Locating a given net spin moment per atom among crystals that contain vanadium

To identify which of 8 crystals that contain vanadium had a net spin moment per atom of 0.17 μB within 0.01 μB, the candidates were calculated individually with PW91 in SIESTA. These calculations were performed on structures relaxed in advance with PBE.

Earlier calculations had already provided the density of states near the Fermi level for each candidate, as shown below.

\begin{tabular}{lr}
\hline
candidate & DOS within 0.2 eV of the Fermi level (states/eV per atom) \\
\hline
TiVO4 (Cmmm) & 0.5 \\
TaVSe5 (I4mm) & 0.5 \\
TaVO4 (Cmmm) & 0.5 \\
VO2 (rutile) & 0.5 \\
TiVO4 (I-4m2) & 0.5 \\
V6AuSi (Pm-3) & 1.8 \\
V6NiSi (Pm-3) & 1.8 \\
VWO4 (Cmmm) & 0.4 \\
\hline
\end{tabular}

The choice of candidates was guided by earlier results for crystals that contain vanadium, in which the net spin moment per atom was mostly smaller where the density of states near the Fermi level was higher.

For V6AuSi, the first candidate, the calculated net spin moment per atom was 0.00 μB. To raise the result, a candidate with a lower density of states near the Fermi level was selected, namely TiVO4 (Cmmm) (0.5 states/eV per atom). It gave 0.17 μB. The crystal was therefore the one sought, and the search concluded.